**Biaxial strain in the (010) plane required for a given density of MgZn2CdS4 (Amm2)**

Question: at which biaxial strain in the (010) plane does the density of MgZn2CdS4 (Amm2) reach 3.848 g/cm³, within 0.008 g/cm³? Calculations with PBEsol in VASP are used to answer it. Runs are possible only at the following settings: 0, +1.2, +2.4 and +3.6 %.

The search starts at +3.6 %, which gives 3.686 g/cm³.

The current value is too low. Since stretching a crystal usually lowers its density, the next run moves to +2.4 %, which gives 3.741 g/cm³.

The last two runs define a straight line that meets the target at about +0.1 %. At 0 %, the nearest setting available, the result is 3.846 g/cm³.

With this result inside the tolerance of the target, the search is complete.